SnGeSiC (Cm): setting volume per atom by pressure

At which pressure does SnGeSiC (Cm) reach a volume per atom of 14.3 Å³, within 0.2 Å³? Runs with LDA in SIESTA answer this. Runs are possible only at 0, 5, 10 and 20 GPa.

Run 1: 0 GPa, result 17.7 Å³. As pressure lowers the volume per atom, a value that is too high calls for a step toward 5 GPa. That run gives 16.8 Å³. The last two runs put the target at about 18.9 GPa on a straight line. The closest setting, 20 GPa, gives 14.4 Å³. Close enough to the target of 14.3 Å³. Search finished.